**Screening crystals that contain gallium for a required formation energy**

Target: a formation energy of -0.2985 eV/atom, within 0.0300 eV/atom. Candidates: 11 crystals that contain gallium. Method: LDA in the unnamed code, one crystal per run.

Earlier calculations give the following values of volume per atom for the candidates:

| candidate | volume per atom (Å³) |
|---|---|
| ScGa2N3 (P3m1) | 11.944 |
| Mn2CrGaN (Pmm2) | 10.209 |
| Ga3InSb4 (R3m) | 29.126 |
| AlGa3SbAs3 (Pmm2) | 23.475 |
| Ga2BSb3 (Cc) | 23.723 |
| Ga6As3P2N (Cm) | 19.058 |
| GaAlAs2 (Cm) | 22.136 |
| GaAgTeO (R3m) | 17.813 |
| GaBiTeSe2 (R3m) | 25.053 |
| Ga2In2P3F3 (R3) | 19.741 |
| AgGaS2 (R3m) | 18.016 |

We rely on a trend seen earlier for crystals that contain gallium: where the volume per atom is larger, the formation energy is mostly higher as well. This helps decide which candidate comes next.

The first candidate is Ga2In2P3F3, and its formation energy comes out at -0.8868 eV/atom.

Since the value is too low, the next choice is Ga3InSb4, whose volume per atom of 29.126 Å³ is larger. It yields -0.0959 eV/atom.

The last two results, joined by a straight line, indicate a volume per atom of about 26.722 Å³. The next candidate is therefore GaBiTeSe2, whose volume per atom of 25.053 Å³ is closest, and the calculation gives -0.2878 eV/atom.

This is close enough to the target, and the search among the candidates ends here after three runs.